Which of 11 crystals that contain arsenic has an elastic constant C11 of 197.09 GPa, within 6.00 GPa? The elastic constant C11 is calculated for one candidate at a time, with MACE-MPA-0 in MACE. We already have the volume per atom of each candidate from earlier calculations. They are listed below.

```
candidate    structure  volume per atom (Å³)
Ga2In3Sb4As        R3m                  32.4
Ca3TiAs2C        P-6m2                  22.9
In5AsP4          I-4m2                  27.2
Ga3BAs4          P-43m                  21.1
Mn4Bi3As         P-6m2                  21.5
K5Sr2As3        I4/mmm                  35.9
Sc2Al2As3N      I4/mmm                  18.0
Al8Sb4As3P         R3m                  25.9
Li2NbAsO6           R3                  10.8
Li2PbAsN        P4/mmm                  16.3
In6As3P2N         P31m                  25.7
```

Earlier results for crystals that contain arsenic help here. In these, the elastic constant C11 is mostly lower when the volume per atom is larger. Start with Sc2Al2As3N. The result is 183.58 GPa. Below the target. The next candidate, Li2PbAsN, has a smaller volume per atom of 16.3 Å³. It gives 111.42 GPa. This is further from the target, not closer. So the volume per atom is not the only factor. We go on with the search after Li2PbAsN. Since the value was too low, Li2NbAsO6 was calculated next, as its volume per atom of 10.8 Å³ was smaller. The result was 196.41 GPa. This crystal fits. The search stops here.